Adjusting thickness of a film with (110) faces to reach a chosen minimum direct gap in GaAs (zinc blende)

The question is at which thickness of a film with (110) faces the minimum direct gap of GaAs (zinc blende) comes to 0.933 eV, within 0.020 eV. The runs use LDA in CP2K 2026.2. The structures used here come from a relaxation with PBE. That step came first. Runs are possible only at 6.1, 10.2, 14.2 and 18.3 Å.

At 18.3 Å, the first run gives 0.492 eV. The first run used a setting at one end of the range. Its value was too low. Only settings on one side remain. The next run uses 14.2 Å. It gives 0.611 eV. Right direction, too short a step. Next run further on, at 10.2 Å: 0.794 eV. The direction was right. The next run is at 6.1 Å, further along. Result: 0.942 eV. This is close enough. The search stops.